The question for BiSCl (Pnma) is which share of S replaced by Se gives an effective electron mass of 0.59 mₑ within 0.01 mₑ. Runs with r2SCAN+D3(BJ) in VASP settle it. The setting can take the values 0, 25, 50, 75 and 100 %, and runs at intermediate settings are not possible.

The search begins at 0 %, which gives 0.67 mₑ.
Run one was made at the edge of the available settings. Its value was too high, which leaves settings on one side only. Setting 25 % comes next and gives 0.63 mₑ.
From the last two runs, a linear estimate gives 50 %. At 50 %, the closest available setting, the result is 0.59 mₑ.
This is within the tolerance, so the search stops here.